Among 13 crystals that contain iron, the one with a mean nearest-neighbour distance of 2.449 Å, within 0.030 Å, is sought. Candidates are calculated one after another with PBEsol, using SIESTA.

The table below lists each candidate together with its mean atomic mass, which is already known.

```
candidate     structure  mean atomic mass (u)
MnFePt6          P4/mmm                   160
FePd3              R-3m                    94
FeRuSb2O6          C2/m                    50
Fe3Ni2           I4/mmm                    57
FeCoNiPt           Pmmm                    92
NaFeF3             Cmcm                    27
Fe2Co3Pt3          P4mm                   109
MnFeNiPt           P4mm                    91
FeMo4Se8          F-43m                    82
TaFeSb     half-Heusler                   120
Fe3Ge        Cu3Au type                    60
NbFeO4            I-4m2                    35
TiAlFeCo          F-43m                    47
```

Previous results for crystals that contain iron show mean atomic mass and mean nearest-neighbour distance rising together in most cases, those with a higher mean atomic mass having a larger mean nearest-neighbour distance. This was used to direct the search.

The search begins with NbFeO4, which gives 1.968 Å. To raise the result, a candidate with a higher mean atomic mass is selected: Fe2Co3Pt3 (109 u), giving 2.516 Å. From the last two results, a linear estimate gives a mean atomic mass of roughly 100 u. The nearest remaining candidate, FePd3, has 94 u and gives 2.620 Å. Contrary to the rule of thumb, FePd3 gives a value further from the target. The mean atomic mass is therefore not the sole factor, and the search goes on. Since the result is too high, Fe3Ni2 is chosen next for its lower mean atomic mass of 57 u. Its calculated value is 2.456 Å. Its value lies within the tolerance, and it is thus the crystal sought.